Adjusting the pressure to reach a target mean nearest-neighbour distance in HfTe2 (CdI2 type)

Here it is shown how the pressure can be found at which the mean nearest-neighbour distance of HfTe2 (CdI2 type) equals 2.872 Å to within 0.001 Å. Each run is a calculation with r2SCAN+D3(BJ) in VASP. Runs are restricted to a fixed set of settings, namely 0, 0.5, 1 and 1.5 GPa.

The search is started at 0 GPa, where 2.877 Å is obtained. A value that is too high has been obtained. As pressure usually brings the atoms closer together, the next run is made at 1 GPa. This run yields 2.867 Å. A straight line through the last two runs reaches the target at about 0.50 GPa. The nearest setting available is 0.5 GPa, where 2.872 Å is obtained. The difference from the target, 2.872 Å, is now within the tolerance, so the search can be ended.